## Finding the strain along [111] under uniaxial stress that gives Au3Pt (Cu3Au type) a set uniaxial stress

At which strain along [111] under uniaxial stress does Au3Pt (Cu3Au type) reach a uniaxial stress of 0.48 GPa, within 0.09 GPa? r2SCAN calculations in VASP 6.6.1 answer this. Runs are possible only at -1, -0.5, +0.5 and +1 %.

First, at +1 %, the result is 0.92 GPa. So far the value is too high, and more stretching needs more tensile stress. This points to +0.5 %, giving 0.48 GPa. This matches 0.48 GPa within the tolerance. The search ends after two runs.